Which of 16 crystals that contain silver has a density of 7.560 g/cm³, to within 0.400 g/cm³? Candidates are calculated one after another with LDA in SIESTA 5.4.2. Each candidate is listed below with its previously known mean atomic mass.

| candidate | structure | mean atomic mass (u) |
|---|---|---|
| LiAg2Ge | Heusler | 73.83 |
| MgAgP | P-62m | 54.38 |
| ZrZnAg2 | Heusler | 93.09 |
| AgMo | P4/nmm | 101.91 |
| AgBr | zinc blende | 93.89 |
| AgAu | P4/mmm | 152.42 |
| Li2AgGe | Heusler | 48.59 |
| AgRh | P3m1 | 105.39 |
| Al4AgPtRu2 | R-3m | 76.63 |
| Al3Ag5Sb4 | Pmm2 | 92.28 |
| AgPt3 | Cu3Au type | 173.28 |
| In2CuAgS4 | I-4 | 66.16 |
| KAg2Cl3 | Immm | 60.20 |
| NiAg2Sn | Heusler | 98.29 |
| AgInTe2 | I-42d | 119.47 |
| TaAgS3 | Amm2 | 77.00 |

For crystals that contain silver, previous results show a tendency for the density to be higher where the mean atomic mass is higher. This is used to guide the search.

The first candidate is In2CuAgS4, whose density comes out as 5.035 g/cm³. With the value too low, Al3Ag5Sb4 is chosen next for its higher mean atomic mass of 92.28 u. The calculation returns 7.543 g/cm³. The deviation from the target is within the tolerance, which identifies this crystal as the one sought.